Locating a crystal with a given maximum atomic spin moment among films that contain iron

Here the search runs over 12 films that contain iron, seeking a maximum atomic spin moment of 3.1 μB within 0.1 μB. We compute one candidate at a time, with BLYP in SIESTA 5.4.2. Note for reference: the atomic positions and cells were relaxed with PBEsol before these calculations were run.

The following table collects the density of states near the Fermi level of the candidates, as found in earlier calculations.

```
candidate,crystal structure,film,DOS within 0.2 eV of the Fermi level (states/eV per atom)
V2MnFe(110),P4/mmm,8.0 Å,0.879
MnFe6(100),C2/m,8.7 Å,1.108
Fe5Co(010),Cmmm,17.9 Å,0.730
TiFeSb(110),half-Heusler,6.2 Å,0.808
FeCoPt2(110),Pmmm,6.5 Å,1.005
FeCoSi(110),–,"8 Å, Fe at the surface",0.876
AlFe2Co(110),P4/mmm,7.7 Å,0.972
MnFe3NiPt(110),P4mm,5.4 Å,1.154
FeNiPd(010),Imm2,3.5 Å,1.241
FeCo2NiB2(110),Fmm2,3.6 Å,0.957
FeCoNi(100),I4mm,6.1 Å,0.995
Fe3Si(110),Fm-3m,3.9 Å,1.080
```

For films that contain iron, previous results suggest that the maximum atomic spin moment is mostly larger where the density of states near the Fermi level is higher. The choice is guided by this.

Our first choice is FeCo2NiB2(110). Its maximum atomic spin moment is 2.7 μB. The result lies below the target. We therefore move to FeCoPt2(110), with a higher density of states near the Fermi level of 1.005 states/eV per atom, and obtain 3.1 μB. For FeCoPt2(110) we obtain 3.1 μB, close enough to 3.1 μB, and the search ends after two runs.